The question here is which biaxial strain in the (0001) plane brings the mean nearest-neighbour distance of Cd2TeSe (R-3m) to 2.87 Å, within 0.01 Å. I ran PBEsol in CP2K 2026.2 to find it. The available runs cover -2.4, -1.2, 0, +1.2 and +2.4 % and nothing in between.

The run at 0 % comes out at 2.90 Å. With the value too high, I used what is known from physics: stretching a crystal usually moves its atoms apart. That pointed me to −2.4 %, and the run gave 2.87 Å. This lies close enough to the target of 2.87 Å, and I stopped after two runs.